### Choosing the biaxial strain in the (010) plane for Be3HgSe2S2 (Pmm2) to reach a set mean nearest-neighbour distance

The target is a mean nearest-neighbour distance of 2.2111 Å for Be3HgSe2S2 (Pmm2), to within 0.0020 Å. Runs with r2SCAN in VASP at different values of the biaxial strain in the (010) plane are used to locate it. The calculations are restricted to the following settings: -2, -1, 0, +1 and +2 %.

We begin at 0 %, which yields 2.2233 Å. With the value too high, the choice of the next setting follows from the fact that stretching a crystal usually moves its atoms apart. Accordingly, -1 % is tried next, and it yields 2.2105 Å. The result is close enough to the target of 2.2111 Å, and the search stops after two runs.